At what pressure does the lattice parameter a of TaGaCu4O8 (I-4m2) reach 5.6571 Å, to within 0.0008 Å? Calculations with r2SCAN in the unnamed plane-wave code answer the question. The calculations can only be run at a fixed set of settings, however: 0, 2, 4, 6 and 8 GPa.

A first calculation at 2 GPa comes out at 5.6555 Å.

So far the value is too low. Since pressure usually shortens the lattice parameters, the next setting to try is 0 GPa, which gives 5.6576 Å.

The result is within the tolerance, so the search finishes after two runs.